Here the search is over 12 crystals that contain yttrium for a bulk modulus of 99 GPa, allowing 6 GPa. The calculations are done one at a time with PBEsol in Quantum ESPRESSO.

For each candidate we already have the volume per atom from earlier calculations:

| candidate | structure | volume per atom (Å³) |
|---|---|---|
| Na3CaYSe4 | P-43m | 30.1 |
| Y2ScGaN4 | R3m | 12.3 |
| LaYSn6 | Fm-3m | 25.7 |
| K3La2YTe6 | C2/m | 36.4 |
| YGe | Cmcm | 22.0 |
| Y3InN4 | R-3m | 13.8 |
| YSc2Al3N6 | C2/m | 10.4 |
| Y2ZnCu | Heusler | 20.9 |
| YAlAg2 | Heusler | 19.1 |
| YAs | rock salt | 23.8 |
| YRu2Si2 | I4/mmm | 16.2 |
| YRh2 | cubic Laves | 17.2 |

Earlier results show that, for crystals that contain yttrium, those with a larger volume per atom mostly have a lower bulk modulus. The choice of candidates follows this. The first candidate, Na3CaYSe4, gives 36 GPa. This is too low. Going to a smaller volume per atom leads to YGe, at 22.0 Å³, which gives 87 GPa. Drawing a straight line through the last two points, the target corresponds to a volume per atom near 20.1 Å³. The nearest remaining crystal is Y2ZnCu (20.9 Å³), which gives 73 GPa. Against the trend, Y2ZnCu ends up further from the target. That means the volume per atom does not account for everything. Since the result is too low, I moved to a crystal with a smaller volume per atom, namely YRh2 (17.2 Å³), which gives 174 GPa. A straight line through the last two results puts the target at a volume per atom of about 19.9 Å³. Of the remaining candidates, YAlAg2 is closest, at 19.1 Å³, and it gives 96 GPa. With this result the crystal counts as a match for 99 GPa, and no further candidates need to be checked.